At which strain along [0001] under uniaxial stress does the mean nearest-neighbour distance of CdTe (P6_422) reach 2.8680 Å, within 0.0007 Å? We answer this with PET-MAD-S 1.6 calculations in UPET. Runs can be performed at -2, -1, 0, +1 and +2 %, but not at any intermediate setting.

A first run at 0 % gives 2.8706 Å. Because stretching a crystal usually moves its atoms apart, a value that is too high points toward -2 %. That run gives 2.8650 Å. Fitting a straight line to the last two runs gives about -0.9 %. Running at -1 %, the nearest setting, yields 2.8677 Å. The target is met at -1 %, with 2.8677 Å, after three runs.